## Searching crystals that contain titanium for a given minimum direct gap

The question: which of 15 crystals that contain titanium has a minimum direct gap of 2.627 eV, within 0.090 eV? We calculate the minimum direct gap with r2SCAN in VASP, one candidate at a time.

We start from known values. Earlier calculations give the following formation energies:

| candidate | formation energy (eV/atom) |
|---|---|
| HfTi2Pb3S9 (Cmmm) | −1.04 |
| TiSnSe4 (I-4) | −0.71 |
| YTi2AuO6 (Pmn2_1) | −2.86 |
| TiSnCl6 (Fm-3m) | −1.43 |
| BaSrTi2O6 (Imm2) | −3.47 |
| Lu4Ti3O12 (R-3) | −3.63 |
| BaNaTiNbO6 (F-43m) | −3.10 |
| La2TiZnO6 (R-3) | −3.32 |
| BaSrTi2O6 (R3m) | −3.47 |
| HfTiSe4 (I4_1/amd) | −1.10 |
| Sr3HfTiO7 (I4mm) | −3.51 |
| TiSi2GeO8 (Pm) | −2.72 |
| Sr2TiSnO6 (I4/m) | −3.01 |
| ZrTiPb2O6 (I4/m) | −2.65 |
| ScTi2AuO6 (I-42m) | −2.69 |

Earlier results for crystals that contain titanium show that those with a higher formation energy mostly have a smaller minimum direct gap. We use this to guide the choice.

We begin with TiSnSe4, which gives 1.158 eV. Too low, so we move to a lower formation energy and try ZrTiPb2O6 (−2.65 eV/atom), which gives 2.663 eV. Close enough to 2.627 eV. This crystal is the one we were after.